# Adjusting the pressure to reach a target minimum direct gap in Ga2In3As3P2 (R3m)

Our goal is a minimum direct gap of 0.479 eV for Ga2In3As3P2 (R3m), within 0.008 eV, and the setting we can change is the pressure. We find it by running r2SCAN calculations in VASP 6.6.1. The settings available to us are limited to 0, 1, 2 and 3 GPa, so the search has to stay within these values.

To start, we run the calculation at 0 GPa. It gives 0.331 eV.

With 2 GPa, the next run gives 0.443 eV. We chose this setting because the first run, made at one end of the range, gave a value that was too low, which leaves only the settings on one side.

The last two runs define a straight line, and that line reaches the target near 2.6 GPa. The closest setting on offer is 3 GPa. It gives 0.484 eV.

This is close enough to the target of 0.479 eV, so the search ends after three runs.

The table below lists every run described above, in the order in which it was made.

| pressure (GPa) | minimum direct gap (eV) |
|---|---|
| 0 | 0.331 |
| 2 | 0.443 |
| 3 | 0.484 |